## Finding the biaxial strain in the (001) plane at which Nb2CrCN2 (Immm) reaches a target volume per atom

The question: at which biaxial strain in the (001) plane does the volume per atom of Nb2CrCN2 (Immm) reach 11.06 Å³, within 0.02 Å³? We answer it with PET-OMat-S calculations in UPET 0.3.1. The setting is limited to a fixed set. It can take 0, +1.2, +2.4 and +3.6 %, and nothing in between.

At 0 %, the first run gives 10.61 Å³. We try +2.4 % next, because the value is too low and stretching a crystal usually gives it more volume. The run gives 10.90 Å³.

A straight line through the last two runs reaches the target at about +3.7 %. The nearest available setting is +3.6 %. It gives 11.05 Å³. That is close enough to 11.06 Å³. We stop here.